Locating the biaxial strain in the (0001) plane that sets the effective hole mass of Sc2AlGaO6 (P-6m2)

The question was at which biaxial strain in the (0001) plane the effective hole mass of Sc2AlGaO6 (P-6m2) comes to 1.38 mₑ, within 0.01 mₑ. We answered it with r2SCAN calculations in VASP. Runs can be performed at -3.6, -2.4, -1.2 and 0 %, and at no other setting.

The first run, at 0 %, gave 1.20 mₑ. At the end of the range, the first run fell short of the target. This leaves only settings on one side as candidates. We therefore turn to -2.4 %. It gives 1.32 mₑ. The last two runs define a straight line that meets the target at roughly -3.6 %. The nearest setting we could use was -3.6 %, and it gave 1.38 mₑ. This lies within the tolerance of the target value. No further runs are needed.